Target: a density of 6.87 g/cm³ for Ba2NbRuO6 (P4/mmm), give or take 0.02 g/cm³. The setting to find is the biaxial strain in the (110) plane. Calculations are done with SevenNet-l3i5 in SevenNet. The available settings are -1.5, 0, +1.5 and +3 %. There are no runs at any other setting.

At 0 %, the result is 6.75 g/cm³. The value so far is too low. Since stretching a crystal usually lowers its density, the next setting to try is −1.5 %, on the side that this points to. It gives 6.87 g/cm³. Inside the tolerance. The search finishes after two runs.